The objective was a density of 3.158 g/cm³ (tolerance 0.006 g/cm³) for KMgF3 (cubic perovskite), adjusted through the biaxial strain in the (001) plane. Runs were done in VASP 6.6.1 with r2SCAN+rVV10. No runs could be made outside the settings 0, +0.8, +1.6 and +2.4 %.

A first calculation at 0 % returned 3.237 g/cm³. Because stretching a crystal usually lowers its density, and because the value so far was too high, the search continued with +0.8 %. This run gave 3.199 g/cm³. A straight line through the last two runs reached the target at about +1.66 %. The nearest available setting was +1.6 %, which gave 3.162 g/cm³. The tolerance was met, and the search ended here.

A complete log of the runs, in order of execution, follows.

```
strain (%)	density (g/cm³)
0	3.237
0.8	3.199
1.6	3.162
```